We want the transverse speed of sound of SiGe (zinc blende) at 2.726 km/s, within 0.070 km/s, and need the share of Si replaced by Sn that gets us there. Method: LDA, program: CP2K. The available settings are limited to 0, 25, 50, 75 and 100 %, and the answer must be sought among these.

At 25 % the first run comes out at 3.400 km/s. Above target. A second run at 50 % should show the direction. It gives 3.028 km/s. Drawing a straight line through the last two points puts the target near 70 %. So next is 75 %: 2.740 km/s. That is within the tolerance, so the search stops here after three runs.